Which of 9 crystals of space group Pm that contain carbon has a mean nearest-neighbour distance of 2.1448 Å, within 0.0100 Å? To answer this, we calculate the mean nearest-neighbour distance with PBE in VASP 6.6.1, one candidate at a time. We start from the mean atomic mass, which is known for all candidates. It is listed here:

```
candidate    mean atomic mass (u)
Ti4Nb2C3N3                  37.94
VSiC2                       25.76
Ta4NbWCN5                   90.22
Si4Sn3C                     60.06
Ta3VMo2C6                   71.48
TaSiC2                      58.26
NbSiC2                      36.25
Ge3Sn4C                     88.09
Ta2NbV2CrC4                 65.67
```

In earlier results for crystals of space group Pm that contain carbon, the mean atomic mass and the mean nearest-neighbour distance have mostly risen together, so that a higher mean atomic mass usually means a larger mean nearest-neighbour distance. We follow this pattern when choosing the next candidate.

First we calculate TaSiC2 and obtain 1.9526 Å. That is too low, so the next candidate should have a higher mean atomic mass: Ge3Sn4C, at 88.09 u. It gives 2.3713 Å. Joining the last two results with a straight line points to a mean atomic mass near 71.95 u. The closest remaining candidate is Ta3VMo2C6, at 71.48 u, which yields 2.1496 Å. That is close enough to 2.1448 Å, and the search ends with this crystal.